Which of 8 crystals of space group Pn-3m reaches an elastic constant C12 of 72.2 GPa? A deviation of up to 2.0 GPa is accepted. The candidates are calculated one after the other, using r2SCAN in VASP 6.6.1. Known values of the mean nearest-neighbour distance from earlier calculations are listed for all candidates.

```
candidate  mean nearest-neighbour distance (Å)
Ag2S                                     2.332
Cu2S                                     2.126
Cu2Se                                    2.243
Ag2Se                                    2.444
Cu2O                                     1.843
In2O                                     2.179
Ag2O                                     2.059
Au2O                                     2.049
```

The choice of candidates relies on earlier results for crystals of space group Pn-3m. There, the elastic constant C12 mostly falls as the mean nearest-neighbour distance rises. Those with a larger mean nearest-neighbour distance mostly have a lower elastic constant C12. The first candidate is Ag2S. Its elastic constant C12 comes out as 51.0 GPa. The value lies below the target. So the next candidate should have a smaller mean nearest-neighbour distance. In2O is chosen, at 2.179 Å. Its result is 49.3 GPa. In2O did not bring the result closer. The mean nearest-neighbour distance is only a rough guide. Since the value is too low, Au2O follows. Its mean nearest-neighbour distance of 2.049 Å is smaller. The calculation gives 111.8 GPa. By a straight line through the last two points, the target needs a mean nearest-neighbour distance of about 2.131 Å. Of the remaining crystals, Cu2S is closest with 2.126 Å. It yields 71.0 GPa. Its value meets the target of 72.2 GPa within the tolerance. The search stops with this crystal.